Among 8 crystals of space group Imm2, I looked for one with a band gap of 0.55 eV (within 0.06 eV), calculating candidates one by one with SCAN+rVV10 in VASP.

From earlier calculations, the mean nearest-neighbour distance is already available for all candidates:

| candidate | mean nearest-neighbour distance (Å) |
|---|---|
| Al2GaP3 | 2.3600 |
| Al2GaN3 | 1.8921 |
| MgCd2SeS2 | 2.4840 |
| ZnCd2Te3 | 2.6928 |
| Al2GaAs3 | 2.4505 |
| Cd2HgTe3 | 2.8062 |
| Al2GaSb3 | 2.6538 |
| ZnCd2SeS2 | 2.4093 |

Earlier results for crystals of space group Imm2 show that those with a larger mean nearest-neighbour distance mostly have a smaller band gap, and this is used to guide the choice of candidates. Starting with MgCd2SeS2, the result is 2.01 eV. The value is too high. Moving to a larger mean nearest-neighbour distance, the next candidate was Cd2HgTe3, with 2.8062 Å, and it gave 0.31 eV. A linear estimate from the last two results points to a mean nearest-neighbour distance near 2.7607 Å. The closest remaining candidate is ZnCd2Te3, at 2.6928 Å, which gives 1.11 eV. After three runs, the search has not found a suitable crystal. The results and the guiding rule place the wanted mean nearest-neighbour distance between 2.6928 Å and 2.8062 Å, yet no candidate left to try lies in that interval. The nearest value came from Cd2HgTe3, with 0.31 eV.